### Adjusting the share of Si replaced by Ge to obtain a chosen static permittivity for Si3N4 (I-43d)

In this section I look for the share of Si replaced by Ge that brings the static permittivity of Si3N4 (I-43d) to 9.77, within 0.10, with calculations done in Quantum ESPRESSO 7.5 at the PBE level. Only the settings 0, 16.7, 66.7, 83.3 and 100 % were available for the runs.

I started with a run at 66.7 %, which gives 11.02.

Since the value is too high and a single run cannot tell which direction to move in, a second run at 16.7 % was needed, and it gives 9.80. With 9.80 at 16.7 %, the target of 9.77 is met, and the search was completed in two runs.